**Search for a target formation energy among crystals that contain nickel**

The question is which of 13 crystals that contain nickel has a formation energy of -0.14 eV/atom, within 0.02 eV/atom. The formation energy is calculated for one candidate at a time with r2SCAN in the unnamed plane-wave code. For each candidate, the mean nearest-neighbour distance has already been calculated. The values are as follows.

| candidate | structure | mean nearest-neighbour distance (Å) |
|---|---|---|
| Mn2Ni3Ir3 | P4mm | 2.551 |
| Ni6Pt2Si7Ge | Pm | 2.305 |
| NiPdPt2Si4 | Pm | 2.372 |
| Ni3IrSi2Ge2 | I4mm | 2.396 |
| Ni2CuAuSn4 | P2/m | 2.584 |
| Ni3Sn2Te2 | R-3m | 2.575 |
| Fe5Ni2Pd2Pt | P4mm | 2.584 |
| NiAgPd4Sn2 | Pmmm | 2.777 |
| Al3CoNiCu | Cmcm | 2.434 |
| CoNiSiGe | Pmc2_1 | 2.284 |
| Ti3CoNi4Si4 | Pm | 2.337 |
| TiNiWMo | F-43m | 2.661 |
| GaNiCu | P3m1 | 2.465 |

In earlier results for crystals that contain nickel, the formation energies and mean nearest-neighbour distances mostly rise together: a larger mean nearest-neighbour distance goes with a higher formation energy. The search draws on this.

The first candidate is Ti3CoNi4Si4, with a calculated formation energy of -0.71 eV/atom. Because the result lies below the target, the choice falls on a crystal with a larger mean nearest-neighbour distance, namely TiNiWMo (2.661 Å). The calculated value is -0.03 eV/atom. This is above the target, so a crystal with a smaller mean nearest-neighbour distance is taken next. The choice is Ni2CuAuSn4, whose mean nearest-neighbour distance is 2.584 Å, and it gives -0.15 eV/atom. This satisfies the tolerance, so the crystal is the one sought. The search required three runs in total.